We want to find the pressure at which ScAl2InO6 (P-3m1) has a band gap of 3.10 eV, to within 0.01 eV, using PBEsol calculations in FLEUR. Calculations are available only at the following settings: 0, 3, 6 and 9 GPa.

We begin at 0 GPa and obtain 2.91 eV. The opening run was placed at the edge of the range of settings. Its result fell short of the target, which leaves only the settings on one side to explore. Moving to 6 GPa gives 3.10 eV. This is within the tolerance, so the search ends here after two runs.